Selection of a crystal with a given density from crystals of two elements

For 10 crystals of two elements, the density is computed one by one with PBE using VASP, until a value of 6.13 g/cm³ within 0.20 g/cm³ is found. Known values of the mean atomic mass are given for all candidates in the following table.

| candidate | structure | mean atomic mass (u) |
|---|---|---|
| Ge2Sn | R-3m | 88.0 |
| HfF2 | P4/nmm | 72.2 |
| PdB3 | P-6m2 | 34.7 |
| BiAs | rock salt | 142.0 |
| Be2Te | antifluorite | 48.5 |
| In3B2 | R-3m | 73.2 |
| GaSb | rock salt | 95.7 |
| MoH6 | P4 | 14.6 |
| NaH4 | P6/mmm | 5.4 |
| NiSi | Pmma | 43.4 |

Earlier results for crystals of two elements show that a higher mean atomic mass mostly goes with a higher density. This is used to guide the choice of candidates.

1. The first crystal calculated is In3B2, with a density of 6.71 g/cm³.
2. As the value lies above the target, HfF2 is selected, having a lower mean atomic mass of 72.2 u. It gives 10.37 g/cm³.
3. With HfF2, the distance to the target increases, so the mean atomic mass cannot be the only relevant quantity. The search is carried on. As the value lies above the target, NaH4 is selected, having a lower mean atomic mass of 5.4 u. It gives 0.92 g/cm³.
4. A straight line through the last two results puts the target at a mean atomic mass of about 42.2 u. Of the remaining candidates, NiSi comes nearest (43.4 u) and gives 6.26 g/cm³.

This crystal is accordingly taken as the one that was looked for, and no further crystals are examined.